Using GPAW with local orbitals and PBE+D3(BJ), the ionisation energy of 9 sheets that contain bismuth is calculated candidate by candidate until one reaches 5.66 eV within 0.03 eV.

Earlier calculations give the following values of band gap for the candidates.

| candidate | form | band gap (eV) |
|---|---|---|
| BiSb3Te6 | 2 layers | 0.475 |
| Bi4TeSe5 | single layer | 1.000 |
| Bi2TeSe2 | parallel, Se over Se | 0.928 |
| BiSb3Te2Se4 | single layer | 0.914 |
| Bi4Sb2Te9 | 2 layers | 0.543 |
| BiSbTe3 | turned 180°, Te over Te | 0.709 |
| BiSbTeSe2 | 3 layers | 0.460 |
| BiSb3Te4Se2 | single layer | 0.782 |
| BiSbTe2Se | single layer | 0.857 |

Since earlier results for sheets that contain bismuth show that a larger band gap mostly comes with a higher ionisation energy, the band gap serves as a guide. To start, we take BiSb3Te6, which gives 4.53 eV. Too low, then. Next is Bi4TeSe5, whose band gap of 1.000 eV is larger, and it yields 5.68 eV. Since this crystal meets the target, the search is complete after two runs.